A search of crystals that contain iridium for a target maximum zone-centre phonon frequency without LO shift

The task is to find, among 9 crystals that contain iridium, a crystal whose maximum zone-centre phonon frequency without LO shift is 362.60 cm⁻¹, allowing a deviation of 6.00 cm⁻¹. We calculate the candidates one after another with PET-OMat-S in UPET 0.3.1. Earlier calculations have already given the mean nearest-neighbour distance of every candidate. These values are collected in the following table.

```
candidate	mean nearest-neighbour distance (Å)
NiIrRuSi6 (Imm2)	2.3954
LaGa5Ir (P4/mmm)	2.7475
Cu3Ir (Cmmm)	2.5095
CoNiPdIrSi8 (R3m)	2.3720
CuIrMo2 (Pmm2)	2.7049
PtIrSi (half-Heusler)	2.4600
Co3Ir2Si10 (R-3m)	2.3526
Co7Ir (Fmmm)	2.4760
Co3IrSi8 (C2/m)	2.3339
```

Earlier results for crystals that contain iridium show that those with a larger mean nearest-neighbour distance mostly have a lower maximum zone-centre phonon frequency without LO shift. We use this trend to guide our choice.

To begin with, we calculate Cu3Ir and find a maximum zone-centre phonon frequency without LO shift of 243.53 cm⁻¹. Because this is too low, the next run is for Co3IrSi8, a crystal with a smaller mean nearest-neighbour distance (2.3339 Å). It yields 374.60 cm⁻¹. A straight line through the last two results places the target at a mean nearest-neighbour distance of about 2.3500 Å. Of the remaining candidates, Co3Ir2Si10 comes nearest, with 2.3526 Å, and it gives 361.42 cm⁻¹. Since the value lies within the tolerance, this is the crystal we set out to find. In total the search required three runs.